# Screening crystals that contain aluminium by minimum direct gap

Problem: which of 14 crystals that contain aluminium has a minimum direct gap of 2.82 eV, within 0.20 eV? The minimum direct gap is calculated with r2SCAN in the unnamed code, one candidate at a time.

For each candidate, the volume per atom is already available from previous calculations:

| candidate | volume per atom (Å³) |
|---|---|
| LaScAl2O6 (R32) | 10.27 |
| YAlN2 (P3m1) | 14.16 |
| Al2TeSe4 (I4/m) | 26.92 |
| MgAl2O4 (spinel) | 9.44 |
| Al2GaIn3N6 (Cm) | 13.09 |
| Al6AsN5 (Cm) | 12.01 |
| AlInCd2O5 (P6_3/mmc) | 13.09 |
| Al3InSb4 (Pmm2) | 30.77 |
| AlGaIn2As4 (R3m) | 25.58 |
| Al2B4Sb2As3P (Cm) | 17.90 |
| Al3Ga2InSb6 (P3m1) | 30.17 |
| Al2SbAs (Pmm2) | 26.04 |
| BaMg3Nb2Al2O12 (I4mm) | 12.90 |
| Al5Ga3N8 (Pm) | 10.77 |

For crystals that contain aluminium, earlier results indicate that the minimum direct gap is mostly smaller where the volume per atom is larger. The choice of candidates follows this trend. We start with Al2B4Sb2As3P. The result is 0.75 eV. Too low. Next is a crystal with a smaller volume per atom, namely MgAl2O4 (9.44 Å³), which gives 6.21 eV. Fitting a straight line to the last two results gives a volume per atom of roughly 14.69 Å³. Of those left, YAlN2 (14.16 Å³) is nearest, and its value is 3.04 eV. After three runs, the search stops here. The rule and the results so far place the volume per atom of the wanted crystal between 14.16 Å³ and 17.90 Å³. No untried candidate has a volume per atom in that range. The closest value came from YAlN2, with 3.04 eV.